**Locating the biaxial strain in the (001) plane at which CsRbLi4Cl6 (C2/m) reaches a set strain normal to the plane**

The question for CsRbLi4Cl6 (C2/m) is which biaxial strain in the (001) plane gives a strain normal to the plane of 0.318 % within 0.050 %. Runs with PBE in VASP settle it. Calculations can be done at -1, -0.5, +0.5 and +1 % only, which sets the resolution of the answer.

At +1 %, the first result is -0.446 %. The value so far is too low. Since a crystal that is stretched in a plane usually gets thinner across it, the next run moves to +0.5 %. It gives -0.224 %. From the last two runs, a linear estimate gives -0.72 %. At -0.5 %, the closest available setting, the result is 0.225 %. The value moved toward the target without reaching it. At -1 %, further on, the result is 0.456 %. The search ends without a match. Settings -1 % and -0.5 % are neighbours, and their results enclose 0.318 %, yet both fall outside the tolerance. Closest is -0.5 % at 0.225 %. Linear interpolation puts the target near -0.70 %.

All runs so far are collected below in the order they were carried out.

| strain (%) | normal strain (%) |
|---|---|
| 1 | -0.446 |
| 0.5 | -0.224 |
| -0.5 | 0.225 |
| -1 | 0.456 |